The task was to find the strain along [0001] under uniaxial stress that brought the band gap of Cu6Hg3As4S12 (R3) to 2.14 eV, within 0.01 eV. Calculations were done with r2SCAN0 in the unnamed plane-wave code. Structural relaxation had been done separately, with PBEsol. Only the settings -1.5, 0, +1.5 and +3 % were accessible to the calculations.

Starting at +3 %, we obtained 2.09 eV. With the first run at one end of the range and its value too low, the remaining settings all lay on one side. We ran 0 % next and obtained 2.17 eV. A linear estimate from the last two runs put the target near +1.1 %, so we ran at +1.5 %, the closest setting available. It gave 2.14 eV. This met the target of 2.14 eV within the tolerance after three runs in total.